# SiGe5 (P3m1): choice of biaxial strain in the (0001) plane for a target maximum zone-centre phonon frequency without LO shift

This entry looks for the biaxial strain in the (0001) plane at which SiGe5 (P3m1) has a maximum zone-centre phonon frequency without LO shift of 421 cm⁻¹, within 1 cm⁻¹. The runs use Tersoff in LAMMPS. Runs are available only at -2, -1, 0, +1 and +2 %.

Starting at 0 % gives a value of 425 cm⁻¹. Too high. A single run cannot show the direction, so -2 % is tried next. It gives 445 cm⁻¹.

Moving that way made things worse. The other side is tried next, at +1 %. The result is 421 cm⁻¹. The result meets the target within the tolerance. No further runs are needed.